The aim of this numerical experiment is to find, among 9 crystals of space group P-3m1 that contain sulfur, one whose maximum zone-centre phonon frequency without LO shift is 209.51 cm⁻¹ within 9.00 cm⁻¹. The maximum zone-centre phonon frequency without LO shift is calculated with PBE in VASP 6.6.1, one candidate at a time.

The starting point is the volume per atom of the candidates, taken from earlier calculations and given in the following table.

```
candidate  volume per atom (Å³)
Hf2P2S                     19.2
Cd3SeS2                    21.7
Sn3SeS2                    25.9
Cd3Se2S                    22.7
MnCdS2                     19.3
Hg3SeS2                    22.6
AlGaCu2S4                  19.4
Y2SO2                      16.6
Ge2PbS3                    22.3
```

In earlier results for crystals of space group P-3m1 that contain sulfur, those with a larger volume per atom have mostly shown a lower maximum zone-centre phonon frequency without LO shift, and the selection of candidates relies on this. The first candidate is Y2SO2, for which the maximum zone-centre phonon frequency without LO shift comes out as 450.72 cm⁻¹. Because the last result is too high, we move to Cd3Se2S, whose volume per atom of 22.7 Å³ is larger. The calculation yields 213.66 cm⁻¹. The crystal therefore matches the target within the tolerance and is the one the search was looking for.